## Tuning GeSn (wurtzite) to a chosen density by varying the strain along [11-20] under uniaxial stress

We want to find the strain along [11-20] under uniaxial stress that brings the density of GeSn (wurtzite) to 5.296 g/cm³, give or take 0.005 g/cm³, using PET-OMat-S in UPET. Runs can be done at -1.6, -0.8, 0, +0.8 and +1.6 %, but not at any setting in between or beyond.

A first calculation at 0 % yields 5.285 g/cm³. The current result is too low. Given that stretching a crystal usually lowers its density, the setting −1.6 % is the sensible next step, and it yields 5.335 g/cm³. With the target somewhere between the results at −1.6 % and 0 %, the next choice is −0.8 %. That gives 5.311 g/cm³. No setting hits the target. The target of 5.296 g/cm³ lies between the results for −0.8 % and 0 %, which are neighbouring settings, but neither is close enough. The nearest is 0 % with 5.285 g/cm³. A straight line between the two results reaches the target at about −0.34 %.